For 9 films that contain lithium, the task is to find one whose surface energy equals 0.561 J/m² within 0.010 J/m², by calculating the surface energy of single candidates in GPAW with r2SCAN.

The following values of mean nearest-neighbour distance were taken from earlier calculations on the candidates.

| candidate | crystal structure | film | mean nearest-neighbour distance (Å) |
|---|---|---|---|
| LiBr(001) | rock salt | 8.3 Å | 2.68 |
| CsLiS(11-20) | P6_3/mmc | 8.5 Å | 2.64 |
| LiMgAs(110) | half-Heusler | 4.4 Å | 2.58 |
| LiCl(110) | rock salt | 9.0 Å | 2.46 |
| LiGaSe2(110) | I-42d | 10.4 Å | 2.41 |
| Li2S(110) | antifluorite | 6.0 Å | 2.41 |
| LiC(100) | Immm | 7.3 Å | 1.71 |
| Li2Se(110) | antifluorite | 4.3 Å | 2.51 |
| LiI(110) | rock salt | 6.4 Å | 2.92 |

In earlier results for films that contain lithium, the mean nearest-neighbour distance and the surface energy mostly move in opposite directions: a larger mean nearest-neighbour distance goes with a lower surface energy. This trend is used in selecting the next candidate.

The search begins with LiI(110), giving 0.258 J/m². As the last result is too low, LiGaSe2(110), with a smaller mean nearest-neighbour distance (2.41 Å), was calculated next and gave 0.463 J/m². To bring the value up, the next pick had a smaller mean nearest-neighbour distance. It was LiC(100), whose mean nearest-neighbour distance was 1.71 Å, and the result was 0.556 J/m². With this result inside the tolerance, the search among the crystals was concluded after three runs.